**Searching crystals that contain sodium for a target minimum direct gap**

Which of these 10 crystals that contain sodium reaches a minimum direct gap of 1.5 eV, to within 0.2 eV? To find out, we run G0W0@PBE calculations in VASP, one crystal after another. The geometries going into these calculations come from a prior relaxation with PBE.

The following table gives the mean atomic mass of each candidate, known before the search starts.

```
candidate  structure  mean atomic mass (u)
NaNbS2      P6_3/mmc                    45
NaNbO2      P6_3/mmc                    37
Na2BrCl         R-3m                    40
NaNbSe2     P6_3/mmc                    68
NaNbO3           R3m                    33
NaLiNbPS6         R3                    35
Na2TiF6        P-3m1                    23
NaBiSeS          R3m                    86
NaLiSe2     P6_3/mmc                    47
Na2Se       P6_3/mmc                    42
```

For crystals that contain sodium, earlier calculations suggest that as mean atomic mass rises, minimum direct gap tends to fall. The choice of the next candidate follows this trend.

First up is Na2Se. The calculation gives a minimum direct gap of 2.3 eV.

We need to come down, so we try NaLiSe2, whose mean atomic mass of 47 u is higher. The calculation gives 1.6 eV.

This crystal meets the target within the tolerance. The search took two runs in total.